### NiPd (P-3m1) and biaxial strain in the (0001) plane: a step-by-step search for a wanted Fermi velocity

This search asks which biaxial strain in the (0001) plane gives NiPd (P-3m1) a Fermi velocity of 2.18 ×10⁵ m/s, with a tolerance of 0.02 ×10⁵ m/s. The answer comes from a series of calculations with revPBE in GPAW. For these calculations we started from crystal structures that had been relaxed with PBEsol. Only -3, -2, -1 and 0 % are available as settings for the runs, and any answer must be chosen from among them.

A first run at 0 % gives us 2.09 ×10⁵ m/s. Since the first run sat at the edge of the available settings and its value was too low, all remaining candidates lie on one side. Of these, −2 % comes next, and it gives 2.30 ×10⁵ m/s. The last two runs define a straight line that crosses the target at around −0.9 %. At −1 %, the closest setting to that, the result is 2.19 ×10⁵ m/s. The result lies within the tolerance, which means the search is finished. Reaching 2.18 ×10⁵ m/s took three runs.